The task is to find, among 9 nitrogen-doped crystals, a crystal whose substitution energy is 3.235 eV within 0.200 eV. I run PBE in VASP 6.6.1 for one candidate after another.

Earlier calculations give the change in volume per atom for each candidate, as listed here.

| candidate | crystal structure | defect | change in volume (%) |
|---|---|---|---|
| SiC4 | R3m | N-doped, cell of 40 atoms | -0.8 |
| Al2CS | R3m | N-doped, −2% biaxial strain in the (0001) plane, cell of 28 atoms | -0.8 |
| Mg2Se3C2O3 | C2 | N-doped, cell of 30 atoms | 0.6 |
| Mg3ZnO4 | Pm-3m | N-doped, cell of 32 atoms | 0.7 |
| LiC6 | P6/mmm | N-doped, cell of 28 atoms | 0.2 |
| YNbO4 | P2/c | N-doped, cell of 24 atoms | 0.7 |
| SnSiO4 | Cmmm | N-doped, cell of 24 atoms | 1.0 |
| Sr2TaGaO6 | I4/m | N-doped, cell of 40 atoms | 0.5 |
| MgGe2O5 | Pc | N-doped, cell of 32 atoms | 0.2 |

To pick candidates, I rely on what earlier results show for nitrogen-doped crystals: those with a larger change in volume per atom mostly have a higher substitution energy.

I start with N-doped LiC6. The calculation gives 1.409 eV. I need a higher value, so I go to a crystal with a larger change in volume per atom. For N-doped Mg2Se3C2O3, with 0.6 %, I get 3.304 eV. It matches the target of 3.235 eV within the tolerance, so this is the crystal I was looking for.